Searching among crystals that contain molybdenum for a chosen longitudinal speed of sound

The task is to find, among 15 crystals that contain molybdenum, a crystal with a longitudinal speed of sound of 5.66 km/s, within 0.05 km/s. We calculate the longitudinal speed of sound for one candidate after another, with EAM in LAMMPS. For reference, we list the mean nearest-neighbour distance of each candidate. These values come from earlier calculations.

| candidate | structure | mean nearest-neighbour distance (Å) |
|---|---|---|
| WMo6 | Fmmm | 2.7290 |
| TaW2Mo | C2/c | 2.7630 |
| TaW3Mo2 | Amm2 | 2.7440 |
| Ta5W4Mo | P4/mmm | 2.7917 |
| TaW6Mo | R-3m | 2.7528 |
| NiMo3 | Fm-3m | 2.6832 |
| TaW2Mo | P2/m | 2.7468 |
| W3Mo4 | R3m | 2.7314 |
| TaW12Mo | P-1 | 2.7340 |
| Pd5Mo | P-62m | 2.7728 |
| TaPtMo2 | P4_2/mmc | 2.6174 |
| AlAgPt2Mo12 | P2/m | 2.6047 |
| Ta3WMo3 | R3m | 2.7457 |
| W3Mo | P4/mmm | 2.7429 |
| WMo | P4/nmm | 2.7372 |

The choice is guided by what earlier results show for crystals that contain molybdenum. Within this group, a larger mean nearest-neighbour distance mostly comes with a lower longitudinal speed of sound.

Our starting candidate is W3Mo4. Its longitudinal speed of sound turns out to be 5.84 km/s.

We are above the target, and a crystal with a larger mean nearest-neighbour distance comes next: TaW6Mo, at 2.7528 Å. Its result is 5.16 km/s.

The last two results give a linear estimate. The target should lie at a mean nearest-neighbour distance of about 2.7371 Å. Among those left, WMo is closest at 2.7372 Å. It yields 5.69 km/s.

This crystal is the one we were looking for, so the search ends here.